Search among 11 crystals that contain yttrium for an elastic constant C11 of 52 GPa, within 9 GPa. Method: PBE in the unnamed code, one candidate per run.

The table below lists the volume per atom of every candidate, taken from earlier calculations.

| candidate | structure | volume per atom (Å³) |
|---|---|---|
| Y2Sc6CN | Fm-3m | 20.5 |
| Y2Sc3GaN6 | R3 | 14.6 |
| YSn3 | Cu3Au type | 26.4 |
| YGaN2 | P-4m2 | 15.0 |
| Y2Si3N4O3 | P-42_1m | 12.0 |
| YAlInN3 | P3m1 | 12.1 |
| YMg | CsCl type | 27.5 |
| YGaIn2O6 | P-6m2 | 13.6 |
| Y2ScBN4 | I4/mmm | 12.6 |
| YAlO3 | R32 | 11.6 |
| Y2ScGaN4 | R-3m | 12.7 |

The choice relies on earlier results for crystals that contain yttrium: where the volume per atom is larger, the elastic constant C11 is mostly lower.

The first candidate is Y2ScBN4, with an elastic constant C11 of 194 GPa.

A candidate with a larger volume per atom should bring the value down. The next one is Y2Sc6CN, whose volume per atom is 20.5 Å³, and it gives 98 GPa.

Above target. YSn3, whose volume per atom is larger at 26.4 Å³, gives 67 GPa.

Too high. Next is YMg, with the larger volume per atom of 27.5 Å³, giving 52 GPa.

This crystal satisfies the search for 52 GPa. Total: four runs.